At which biaxial strain in the (110) plane does the strain normal to the plane of HfRuPb2O6 (I4/m) come to 1.6 %, within 0.2 %? The search answers this with CHGNet 0.3.0 calculations in the chgnet package. Calculations are available only at -2.4, -1.2, +1.2 and +2.4 %.

At +1.2 %, the first run gives −1.1 %. A result that is too low calls for a change of setting. The change is chosen because a crystal that is stretched in a plane usually gets thinner across it. −2.4 % is taken next. It yields 2.6 %. By a straight line through the last two results, the target lies at about −1.4 %. Of the available settings, −1.2 % is nearest. It yields 1.5 %. The tolerance is met. The search took three runs in total.